# A wanted minimum direct gap and where to find it among crystals of space group R3

In this example we search 10 crystals of space group R3 for a minimum direct gap of 3.70 eV, allowing 0.10 eV, and we calculate the minimum direct gap of one candidate at a time with AM05 in SIESTA. The starting point for these calculations was a set of structures already relaxed with PBE. The mean atomic mass of each candidate is known beforehand and is listed below.

```
candidate  mean atomic mass (u)
AlGaO3                       29
NaLiTa2O6                    49
LuAl3O6                      35
AlInO3                       38
Sc3AlO6                      26
ScAlBi2O6                    59
ZnCdSn2O6                    51
MgCdSn2O6                    47
Li2NbSbO6                    32
HfZn2SnO6                    52
```

Within crystals of space group R3, earlier results show that a smaller minimum direct gap is mostly found together with a higher mean atomic mass, and we let this guide the choice.

Beginning with NaLiTa2O6, we find a minimum direct gap of 3.21 eV.

As the last result is too low, we pick MgCdSn2O6, whose mean atomic mass of 47 u is lower, and find 1.59 eV.

The result for MgCdSn2O6 moved away from the target, against the rule of thumb, so the mean atomic mass is evidently not all that counts. We nevertheless continue the search. Since the value is too low, the search turns to a lower mean atomic mass, choosing Sc3AlO6 (26 u). It gives 4.38 eV.

The straight line through the two most recent results reaches the target at a mean atomic mass of about 31 u. Choosing the nearest remaining crystal, Li2NbSbO6 with 32 u, we find 2.86 eV.

A straight line through the last two results puts the target at a mean atomic mass of about 29 u. Of the crystals left, AlGaO3 comes nearest, with 29 u, and it gives 3.65 eV.

With this result inside the tolerance, we have found the crystal we were looking for.